Using PBE in VASP, we search for the pressure that brings the Drude plasma energy of Os (hcp) to 8.355 eV, accepting any result within 0.006 eV. The available settings are 0, 1.5, 3, 4.5 and 6 GPa, and any answer must come from this list.

At 3 GPa, the starting point, the result is 8.418 eV. Too high, and with one run we do not know in which direction to change the setting. The second run, at 1.5 GPa, gives 8.384 eV. From a linear estimate through the last two points, the target lies near 0.2 GPa. We ran the closest available setting, 0 GPa, and obtained 8.356 eV. The value is within the tolerance, and we stopped the search at this point, after three runs in total.